The formation energy of crystals of four elements and the closest match to a target

The task is to find, among 11 crystals of four elements, one with a formation energy of -0.260 eV/atom within 0.060 eV/atom. Candidates are calculated one by one with PBEsol+D3(BJ) in VASP 6.6.1.

The volume per atom of each candidate is known from earlier calculations and is listed below.

| candidate | structure | volume per atom (Å³) |
|---|---|---|
| Al2In4Sb5P | P3m1 | 30.17 |
| Al2In4As5P | P3m1 | 25.14 |
| ZnCdAsCl | R3m | 25.52 |
| ZnIn2SnO6 | P-6m2 | 12.55 |
| Ga2In2SbAs3 | Pm | 25.90 |
| BiSbTe2Se | C2/m | 29.10 |
| MgCdHgSe3 | P3m1 | 26.92 |
| ZnIn2GeO6 | P-6m2 | 11.83 |
| Cd4TeSe2S | P-42m | 27.83 |
| MgGeAsP | I2_12_12_1 | 22.66 |
| In3AgP2Te2 | P-4m2 | 28.08 |

For crystals of four elements, earlier results link a larger volume per atom to a higher formation energy in most cases. The choice of the next candidate follows this trend.

First comes Cd4TeSe2S. Its formation energy is -0.452 eV/atom.

The value is too low. With a larger volume per atom of 30.17 Å³, Al2In4Sb5P is next and gives 0.002 eV/atom.

A linear estimate from the last two results points to a volume per atom of about 28.82 Å³. The closest remaining candidate is BiSbTe2Se, at 29.10 Å³, which gives -0.235 eV/atom.

The result lies within the tolerance, so this crystal is the one sought. The search took three runs.